For Sc2O3 (R-3c), the share of Sc replaced by Al required for a mean nearest-neighbour distance of 1.928 Å within 0.010 Å is located by successive MACE-MPA-0 runs in MACE 0.3.16. Calculations are available only at the following settings: 0, 25, 50, 75 and 100 %.

At 25 %, the initial calculation yields 1.990 Å. Too high. To determine the trend, a second run is made at 50 %, yielding 1.928 Å. The target of 1.928 Å is thus reached within tolerance after two runs.